### The formation energy of crystals of space group P-4m2 that contain selenium and the search for a target value

Which of 11 crystals of space group P-4m2 that contain selenium has a formation energy of -0.553 eV/atom, within 0.030 eV/atom? To answer this, candidates are calculated one after another with PBE in CP2K 2026.2. The table below lists the volume per atom of every candidate, taken from earlier calculations.

\begin{tabular}{lr}
\hline
candidate & volume per atom (Å³) \\
\hline
ZrHf2NbSe8 & 23.6 \\
Hg2TeSe & 34.0 \\
HfSiSe4 & 23.4 \\
Hf2SiGeSe2 & 18.7 \\
Mn2TeSe & 29.6 \\
Cd2TeSe & 33.4 \\
ZrHfSe4 & 24.2 \\
HfNbSe4 & 22.9 \\
Hg2SeS & 29.1 \\
CdPbSe2 & 35.4 \\
HfTiSe4 & 22.8 \\
\hline
\end{tabular}

For crystals of space group P-4m2 that contain selenium, earlier results show that a larger volume per atom mostly goes with a higher formation energy, and the choice of candidates followed this trend.

1. For the first candidate, HfNbSe4, the result is -0.708 eV/atom.
2. The result is below the target, so we choose a crystal with a larger volume per atom, namely ZrHfSe4 (24.2 Å³). It gives -1.079 eV/atom.
3. ZrHfSe4 moves the result away from the target instead of closer, so other factors besides the volume per atom matter. The search goes on. Since the value is too low, the next candidate is Cd2TeSe, with a larger volume per atom of 33.4 Å³. Its result is -0.532 eV/atom.

This crystal meets the target within the tolerance, which ended the search after three runs.